Among 14 crystals that contain tellurium, the aim is to find a crystal with a mean nearest-neighbour distance of 2.5352 Å, within 0.0300 Å. Each candidate is calculated in turn, using MS-PBEl in VASP. Each candidate's mean atomic mass is already known and serves as a guide. The values are listed below.

```
candidate,mean atomic mass (u)
SrReTeO6 (P312),55
CdTe (zinc blende),120
Ga2CuAgTe2Se2 (C2),91
SrMoTeO6 (P312),45
MnTe (zinc blende),91
AgInTe2 (I-42d),119
Be2TeSe (P-4m2),56
Cd2TeSe (P-4m2),108
MnCdTe2 (P-4m2),106
MgZn4Te5 (I-4m2),92
GaHgTe2 (I4/mcm),131
GaInTe2 (I4/mcm),110
Mg2TeSe (P-4m2),64
HgTe (zinc blende),164
```

Earlier results for crystals that contain tellurium indicate that a higher mean atomic mass mostly goes with a larger mean nearest-neighbour distance, and the workflow uses this to choose among the candidates.

Beginning with MgZn4Te5, the workflow obtains a mean nearest-neighbour distance of 2.6799 Å. Since the result lies above the target, a crystal with a lower mean atomic mass is taken next: Ga2CuAgTe2Se2, at 91 u, which gives 2.5201 Å. Since the result lies within the tolerance around the target of 2.5352 Å, this crystal is the one sought, and the search is complete.